Among 12 crystals of space group P6/mmm, we seek one with a density of states near the Fermi level of 0.381 states/eV per atom (within 0.030 states/eV per atom). Candidates are calculated singly, with PBE in CP2K 2026.2, until one meets this. Before these calculations, the structures were relaxed with PBEsol.

The mean atomic mass is already known for every candidate and is listed in the table below.

| candidate | mean atomic mass (u) |
|---|---|
| CaPd5 | 95.4 |
| YNi5 | 63.7 |
| VB2 | 24.2 |
| LaTiAl4 | 49.1 |
| LaPd5 | 111.8 |
| TiP2 | 36.6 |
| CrAl2 | 35.3 |
| TiC2 | 24.0 |
| AlCo | 43.0 |
| LaZn5 | 77.6 |
| YRu3Sn2 | 104.9 |
| LaTiPb4 | 169.3 |

Within crystals of space group P6/mmm, earlier calculations suggest that a higher mean atomic mass usually comes with a higher density of states near the Fermi level. That tendency guides which candidate is tried next.

The first candidate is LaPd5, whose density of states near the Fermi level comes out as 0.827 states/eV per atom. The result is above the target. We therefore move to a lower mean atomic mass and take AlCo (43.0 u), which gives 1.122 states/eV per atom. The result for AlCo runs against the expected tendency and moves away from the target. Other things besides mean atomic mass must play a part, so the search continues. Since the value exceeds the target, the next candidate should have a lower mean atomic mass. This is TiC2, at 24.0 u, which yields 0.309 states/eV per atom. The last two results, taken on a straight line, point to a mean atomic mass of about 25.7 u. We therefore take VB2, whose mean atomic mass of 24.2 u is nearest, and obtain 0.391 states/eV per atom. The result fits the target, so this is the crystal in question. In all, four runs were made.